# Selecting by effective hole mass among crystals that contain arsenic

Among 11 crystals that contain arsenic, I wanted to find one with an effective hole mass of 0.10 mₑ, allowing 0.02 mₑ. Rather than calculating all of them, I computed the effective hole mass with LDA in CP2K 2026.2 for one candidate after another.

From earlier calculations, the band gap of each candidate is already known. I list these values in the following table.

| candidate | band gap (eV) |
|---|---|
| Sc2GaAsN4 (Pm) | 1.2 |
| Al5GaAs3P3 (Pmm2) | 1.2 |
| B4AsP3 (R3m) | 1.1 |
| NaMgAs (P4/nmm) | 1.0 |
| PbSbAsO6 (P-31c) | 1.7 |
| Al4AsP3 (R3m) | 1.2 |
| Al2InAs2P (I-4m2) | 1.2 |
| Al2Ga2Sb3As (R3m) | 0.4 |
| AlGa4As3P2 (Cm) | 1.2 |
| Ga4AsP3 (R3m) | 1.2 |
| AlGa3SbAs3 (Pmm2) | 0.4 |

Earlier results for crystals that contain arsenic show that those with a larger band gap mostly have a larger effective hole mass. I use this to guide the choice of the next candidate.

1. I began with NaMgAs, for which the effective hole mass comes out as 0.24 mₑ.
2. As the value is too high, I went on to Al2Ga2Sb3As, whose band gap of 0.4 eV is smaller. The calculation gives 0.11 mₑ.

The search is over: this is the crystal that meets the target of 0.10 mₑ.